This page tracks a search for the share of O replaced by Te that brings the volume per atom of Li2O (antifluorite) to 22.739 Å³ within 0.800 Å³, with each run done in VASP at the r2SCAN level. Runs are only possible at the following settings: 0, 25, 75 and 100 %.

Starting from 75 %, the result is 18.661 Å³.

This is too low, and a single run does not tell us which way to go, so a second run is made at 0 %. It gives 8.027 Å³.

The value changed in the wrong direction, so we go to the other side, to 100 %, and get 23.088 Å³.

This lies within the tolerance of the target, so the search ends here, after three runs.